## Finding the strain along [11-20] under uniaxial stress that gives SiC (P6_3mc) the wanted maximum zone-centre phonon frequency without LO shift

We looked for the strain along [11-20] under uniaxial stress at which the maximum zone-centre phonon frequency without LO shift of SiC (P6_3mc) comes to 1000.0 cm⁻¹, give or take 3.0 cm⁻¹. All runs were done with Tersoff in LAMMPS. Runs exist for -2, -1, 0, +1 and +2 % and for no other settings.

We start at 0 %, which gives 973.8 cm⁻¹. Too low so far. To see which way the value moves, we add a run at +1 %, which gives 970.1 cm⁻¹.

The last step went the wrong way, so the next run is on the other side, at -2 %. It gives 1005.6 cm⁻¹. The target lies between the results at -2 % and 0 %, so the next run is at -1 %, in between. It gives 990.2 cm⁻¹. The results for -2 % and -1 % bracket the target of 1000.0 cm⁻¹, and there is no setting between them. Neither is within the tolerance, so the search stops without a match. The nearest result is 1005.6 cm⁻¹, from -2 %. Connecting the two results by a straight line, the target is met at about -1.6 %.